For TiSiC2 (P3m1), a surface energy of 2.04 J/m² is targeted, with a tolerance of 0.01 J/m². The thickness of a film with (11-20) faces is varied, and each setting is calculated with PBEsol in GPAW. Only the settings 4.9, 6.5, 8.1 and 9.7 Å are accessible in the calculations.

The initial setting is 6.5 Å. It gives 2.09 J/m². Since the value is too high and one run gives no direction, the next run is at 8.1 Å. It yields 2.07 J/m². The last step went the right way but not far enough. The next run is at 9.7 Å, further on. It gives 2.04 J/m². The result meets the target of 2.04 J/m² within the tolerance. No further run is needed, and the search ends after three runs.